Finding the biaxial strain in the (111) plane at which SrH2 (fluorite) reaches a target strain normal to the plane

Using CP2K with PBE, the search determines the biaxial strain in the (111) plane at which the strain normal to the plane of SrH2 (fluorite) equals -1.33 %, within a tolerance of 0.10 %. No runs can be made between the listed settings, which are -2.4, -1.2, +1.2 and +2.4 %.

A first calculation at +1.2 % yields -0.65 %.

The value obtained so far is too high. Because a crystal that is stretched in a plane usually gets thinner across it, the search moves to +2.4 %, which gives -1.29 %. The result is within the tolerance, so the workflow accepts it and stops the search.